## Among films with (010) faces that contain selenium, one crystal with the wanted minimum direct gap

Here, 11 films with (010) faces that contain selenium are candidates for a minimum direct gap of 2.58 eV, with a tolerance of 0.07 eV. Their minimum direct gaps are calculated singly with r2SCAN, run in VASP, until one fits.

Earlier calculations provide the mean nearest-neighbour distance of each candidate, as listed below.

\begin{tabular}{lrrr}
\hline
candidate & crystal structure & film & mean nearest-neighbour distance (Å) \\
\hline
Cd4TeSeS2(010) & Cm & 6.4 Å & 2.56 \\
Cd3Se2S(010) & Cmc2\_1 & 11.0 Å & 2.55 \\
Sn3Te2Se(010) & C2/m & 13.1 Å & 2.89 \\
Cd3SeS2(010) & Imm2 & 18.8 Å & 2.54 \\
Ge2TeSe(010) & Cm & 8.1 Å & 2.59 \\
Pb4Te2SeS(010) & C2/m & 6.6 Å & 2.91 \\
ZnCd2Te2Se(010) & Imm2 & 6.6 Å & 2.64 \\
MgZn2Se3(010) & Imm2 & 12.2 Å & 2.44 \\
ZrHfSe4(010) & P2\_1/m & 5.9 Å & 2.59 \\
Ag4TeSe(010) & Pc & 4.3 Å & 2.55 \\
LiInSe2(010) & Pna2\_1 & 4.2 Å & 2.48 \\
\hline
\end{tabular}

For films with (010) faces that contain selenium, earlier work suggests a general tendency: where the mean nearest-neighbour distance is larger, the minimum direct gap is mostly smaller. The search makes use of this. The first candidate is Ge2TeSe(010), whose minimum direct gap comes out as 1.16 eV. Too low, then. Moving to a smaller mean nearest-neighbour distance leads to MgZn2Se3(010) (2.44 Å), for which the calculation returns 2.55 eV. This crystal fulfils the requirement, and no further candidates need to be examined.